Search across crystals of space group P4/mbm for a given minimum direct gap

Which of the 11 crystals of space group P4/mbm has a minimum direct gap of 3.293 eV, to within 0.090 eV? The minimum direct gap is calculated for one candidate at a time with PBE in SIESTA. The formation energy of each candidate is known from earlier calculations and is listed below.

| candidate | formation energy (eV/atom) |
|---|---|
| RbScF4 | −3.861 |
| Tl2HCl | −0.364 |
| LiNbO3 | −2.541 |
| RbTlF4 | −2.321 |
| CsSnI3 | −1.220 |
| SrHfO3 | −3.547 |
| SrZrO3 | −3.487 |
| Na2HCl | −0.969 |
| CsPbI3 | −1.296 |
| Rb2HCl | −1.179 |
| SrSnO3 | −2.203 |

In earlier results for crystals of space group P4/mbm, crystals whose formation energy is higher mostly have a minimum direct gap that is smaller. This trend steers the search.

First, Rb2HCl is calculated, giving 3.445 eV. As the value exceeds the target, a crystal with a higher formation energy is chosen next. This is Na2HCl, at −0.969 eV/atom, and the result is 3.345 eV. As this falls within the tolerance, the search ends with this crystal after two runs.